### Search over pressure for a target volume per atom in Sb2TeS2 (I4/mmm)

For Sb2TeS2 (I4/mmm) we set out to find the pressure at which its volume per atom reaches 23.938 Å³, within 0.100 Å³, by calculation with PBE+D3(BJ) in VASP. Only the settings 0, 1.5, 3, 4.5 and 6 GPa were available for runs, and no values between them have been computed.

The search opened with a run at 0 GPa, which gave 24.594 Å³. Since pressure lowers the volume per atom, and the value found so far was too high, the search shifted to 3 GPa, where the result was 23.477 Å³.

A straight line through the last two runs reaches the target at about 1.8 GPa. The nearest available setting is 1.5 GPa, and the run there gave 23.993 Å³. Since this is within the tolerance, the search was complete.